For ZrNiPt2Si4 (Pm), the task is to find the strain along [001] under uniaxial stress at which the volume per atom equals 15.570 Å³ to within 0.004 Å³. The runs below are PET-OMat-S calculations done in UPET. The runs can only be made at the following settings: -2.4, -1.2, 0, +1.2 and +2.4 %.

A first calculation at −1.2 % yields 15.584 Å³. We know that stretching a crystal usually gives it more volume. With the current value too high, this points to −2.4 % as the next setting, which gives 15.569 Å³. This meets the tolerance, and the search finishes.